**Tuning the minimum direct gap of ZnGeP2 (I-42d) by strain along [110] under uniaxial stress**

We want the strain along [110] under uniaxial stress that brings the minimum direct gap of ZnGeP2 (I-42d) to 2.015 eV, give or take 0.010 eV. Calculations with HSE06, run in VASP, are used to find it. Worth bearing in mind that runs are limited to 0, +1, +2 and +3 %.

First run at 0 %: 2.093 eV.

Value too high on the first run, at the limit of the range. With only one side left to try, +2 % is the obvious next step. It returns 1.919 eV.

Drawing a straight line through the last two points puts the target near +0.9 %. We run the nearest available setting, +1 %, and get 2.018 eV.

That is near enough to 2.015 eV. Search finished after three runs.